## Dependence of the maximum zone-centre vibration frequency of BN (wurtzite) on the share of N replaced by P

Calculations with PBEsol, performed in VASP 6.6.1, are used to find the share of N replaced by P at which BN (wurtzite) has a maximum zone-centre vibration frequency of 1090.6 cm⁻¹, allowing a deviation of 20.0 cm⁻¹. Calculations are available only at the settings 0, 25, 50, 75 and 100 %.

At 0 %, the first calculation yields 1143.9 cm⁻¹.

First run: extreme setting, value too high. Only the settings on one side remain, so 50 % comes next. Result: 977.2 cm⁻¹.

A straight line fitted to the previous two runs crosses the target at about 16 %. The next calculation uses the closest available setting, 25 %, and yields 1079.7 cm⁻¹.

The run at 25 % gives 1079.7 cm⁻¹, which is close enough to 1090.6 cm⁻¹. The search ends after three runs.